Matching the mean nearest-neighbour distance to a target across crystals of space group Cmmm

The goal is a mean nearest-neighbour distance of 2.017 Å, to within 0.030 Å, among 9 crystals of space group Cmmm. Candidates are calculated one after another with PBEsol in VASP 6.6.1.

The mean atomic mass of each candidate, known beforehand, is listed below.

```json
[
  {"candidate": "BaFe3O4", "mean atomic mass (u)": 46.1},
  {"candidate": "TaCrS4", "mean atomic mass (u)": 60.2},
  {"candidate": "Rb2Pt3Se2S2", "mean atomic mass (u)": 108.7},
  {"candidate": "PbBrCl", "mean atomic mass (u)": 107.5},
  {"candidate": "SnSO4", "mean atomic mass (u)": 35.8},
  {"candidate": "LaCo3Ni2", "mean atomic mass (u)": 72.2},
  {"candidate": "HfTaCo4Ge4", "mean atomic mass (u)": 88.6},
  {"candidate": "TiTeO4", "mean atomic mass (u)": 39.9},
  {"candidate": "Cd3PbS4", "mean atomic mass (u)": 84.1}
]
```

In earlier results for crystals of space group Cmmm, mean atomic masses and mean nearest-neighbour distances mostly rise together: a higher mean atomic mass, a larger mean nearest-neighbour distance. The selection follows this trend.

The calculation for Rb2Pt3Se2S2, the first candidate, yields 2.667 Å. The result is above the target. We move to a lower mean atomic mass and take TaCrS4 (60.2 u), which gives 2.338 Å. Since that is too high, SnSO4, with a lower mean atomic mass of 35.8 u, is next. Result: 1.959 Å. The linear estimate is a mean atomic mass of about 39.5 u. Of the remaining candidates, TiTeO4 comes closest with 39.9 u, and it gives 2.001 Å. It meets the target 2.017 Å, and the search ends with this crystal.